# KBrO3 (R3m): biaxial strain in the (0001) plane needed for a given band gap

Goal: find the biaxial strain in the (0001) plane at which the band gap of KBrO3 (R3m) reaches 3.69 eV, within 0.01 eV. Calculated with WC in GPAW 26.7.0. Before these runs, all structures were relaxed with r2SCAN. The available settings are 0, +1.2, +2.4 and +3.6 %. Nothing in between can be run.

At +2.4 % the value is 3.76 eV. Too high. One run does not show which way to go. Second run at +3.6 %: 3.81 eV. From a straight line through the last two results: about +0.7 %. Nearest setting, +1.2 %, gives 3.69 eV. Close enough to 3.69 eV. Search done after three runs.